Required pressure for a target density in ZrCo2Si2 (I4/mmm)

This memo tracks a search on ZrCo2Si2 (I4/mmm). The pressure is varied until the density is 7.039 g/cm³ within 0.030 g/cm³. All runs use PBEsol in Quantum ESPRESSO. The run grid is fixed at 0, 5, 10, 15 and 20 GPa. Points between these settings cannot be run.

Run 1 at 20 GPa gives 7.292 g/cm³.

It is known that pressure raises the density. The value is too high, so 10 GPa is the next setting. It gives 7.019 g/cm³.

The target was 7.039 g/cm³. This result is within the tolerance, so the search stops.

By interpolation, the setting for exactly 7.039 g/cm³ is about 10.73 GPa.